To find the strain along [11-20] under uniaxial stress at which Ga3InTeSe3 (P3m1) had a volume per atom of 27.62 Å³, within 0.02 Å³, a series of r2SCAN+D4 calculations was run in the unnamed code. Runs could be performed only at 0, +1, +2 and +3 %.

The first value obtained, at 0 %, was 27.33 Å³.

The value so far was too low. Since stretching a crystal usually gives it more volume, the next run used +1 %, which gave 27.48 Å³.

A straight line through the last two runs reached the target at about +1.9 %. The nearest available setting was +2 %, which gave 27.63 Å³.

This was within the tolerance, and the search ended there.

For reference, the runs were gathered in the following table in chronological order.

```
strain (%)  volume per atom (Å³)
0                          27.33
1                          27.48
2                          27.63
```